**The density of Zn3Cd3Se2S4 (P3m1) and the share of Zn replaced by Mg that delivers it**

The question is simple: for which share of Zn replaced by Mg does the density of Zn3Cd3Se2S4 (P3m1) come to 4.63 g/cm³, within a margin of 0.05 g/cm³? Calculations with SevenNet-0 in SevenNet supply the answer. The calculations can only be run at a fixed set of settings, however: 0, 33.3, 66.7 and 100 %.

The first run, at 100 %, gives 3.71 g/cm³. The search began at an extreme setting, and the result came out too low. That leaves settings on one side only. Trying 33.3 % next gives 4.33 g/cm³.

A straight line through the last two runs reaches the target at about 1 %. The nearest available setting is 0 %, which gives 4.66 g/cm³. The result is within the tolerance, so the search finishes after three runs.